Here we search for the biaxial strain in its plane that brings the mean nearest-neighbour distance of ZrS2 (single layer) to 2.569 Å within 0.002 Å, using PBE in VASP 6.6.1. Our choice is restricted to -2, -1, 0, +1 and +2 %, because these are the only settings at which a run can be done.

We begin with 0 %, which gives 2.574 Å. So far the result is too high. We know that stretching a crystal usually moves its atoms apart, and this tells us which side to move to. The next setting is -2 %, and it gives 2.558 Å. Drawing a straight line through the last two points, we expect the target at about -0.6 %. At -1 %, the nearest setting we can use, the result is 2.566 Å. Neither -1 % nor 0 % comes within the tolerance, although the target of 2.569 Å lies between their results. The closest is -1 %, with 2.566 Å. A straight line between the two results reaches 2.569 Å at about -0.6 %.